Our task is to find, among 9 crystals that contain bromine, a crystal with a band gap of 4.2 eV, within 0.1 eV. Each candidate gets its own PBE+SOC calculation in SIESTA.

For each candidate, the mean atomic mass is already known. Here it is:

| candidate | structure | mean atomic mass (u) |
|---|---|---|
| K3BrCl2 | P-6m2 | 44.68 |
| CsPbBr3 | cubic perovskite | 115.96 |
| NaBr | rock salt | 51.45 |
| LiBr | NiAs type | 43.42 |
| NaBrF2 | R-3m | 35.22 |
| Rb3BrCl2 | P-6m2 | 67.87 |
| In3BrCl2 | P-6m2 | 82.54 |
| Ag3BrCl2 | P-6m2 | 79.07 |
| Tl3BrCl2 | P-6m2 | 127.32 |

Among crystals that contain bromine, a higher mean atomic mass mostly goes with a smaller band gap, judging by earlier results. That guides our choice here.

We try NaBr first and find 4.0 eV. The result is below the target, so we go for a lower mean atomic mass. With K3BrCl2, at 44.68 u, we get 4.3 eV. This crystal fits 4.2 eV, and the search ends here after two runs.